This page records a search for the share of Pd replaced by Pt that brings the net spin moment per atom of CrPd4 (I4/m) to 0.709 μB (tolerance 0.007 μB), using r2SCAN in the unnamed plane-wave code. I have 0, 25, 62.5, 75 and 100 % to choose from when setting up runs, and nothing in between.

At 100 % the result is 0.571 μB. The next run uses 62.5 % and gives 0.617 μB. I chose it because the first run, made at the extreme setting, gave a result that was too low, so only settings on one side were left. Right direction, not far enough yet. Next is 0 %, giving 0.706 μB. This lies within the tolerance, which ends the search after three runs.